The target is a uniaxial stress of −1.62 GPa for NiSb (NiAs type), within 0.30 GPa. To find the strain along [0001] under uniaxial stress that gives it, runs with LDA in GPAW were made. For this search, the permitted settings are -2, -1, +1 and +2 % and no others.

Starting at +2 %, the calculation yields 3.04 GPa. So far the value is too high. Since more stretching needs more tensile stress, the next setting lies on the side that corrects this, and −1 % gives −1.67 GPa.

This lies within the tolerance, and the search ends here. About −0.97 % would give exactly −1.62 GPa, interpolating between the runs.